Target: Young's modulus of SiC (zinc blende) at 432.6 GPa ± 10.0 GPa. Variable: share of Si replaced by Sn. Method PBEsol, program VASP 6.6.1. Runs are available only at 0, 25, 50, 75 and 100 %.

Initial setting 100 %, result 216.8 GPa. Result of the first run is below the target. That run already sat at the limit of the range, so the search can only move one way. 50 % gives 297.2 GPa. Continue further, to 0 %: 437.9 GPa. Result 437.9 GPa at 0 %, within tolerance. Search ends. For reference: 432.6 GPa exactly at about 1.9 % (interpolated).

Run list, in order of execution:

```
share replaced (%)  Young's modulus (GPa)
100                                 216.8
50                                  297.2
0                                   437.9
```